A search over the biaxial strain in its plane for a target electron affinity of GeSe (single layer)

I ask at which biaxial strain in its plane the electron affinity of GeSe (single layer) reaches 3.57 eV, within 0.01 eV, and answer this with PBEsol calculations in GPAW 26.7.0. Calculations were feasible at -2, -1, 0, +1 and +2 % and at no other setting.

I start at −2 % and obtain 3.37 eV. I began at an extreme of the setting range and obtained a value below the target. That left settings on one side only, and I continued with −1 %, which yielded 3.39 eV. The last step helped but did not go far enough. A run further on, at +1 %, yields 3.50 eV. A straight line through the last two runs reaches the target at about +2.3 %. The nearest available setting is +2 %, which gives 3.57 eV. This is close enough to 3.57 eV to meet the tolerance, and I stopped there.